# Which strain along [0001] under uniaxial stress gives Cd4TeSe3 (P3m1) the minimum direct gap we want?

For Cd4TeSe3 (P3m1), the aim is a minimum direct gap of 0.40 eV, within 0.01 eV. The question is what strain along [0001] under uniaxial stress gets there, and r2SCAN calculations in the unnamed plane-wave code answer it. Not every setting is open to calculation. Runs can be carried out at -3, -1.5, 0, +1.5 and +3 % only.

The first run, at −1.5 %, gives 0.63 eV. The value is above the target. With a single point the direction is unclear, so the next run is at −3 %, giving 0.70 eV. A linear estimate puts the target at about +3.4 %. With +3 % as the closest available setting, the calculation returns 0.40 eV. With that, the target of 0.40 eV is met within the tolerance after three runs.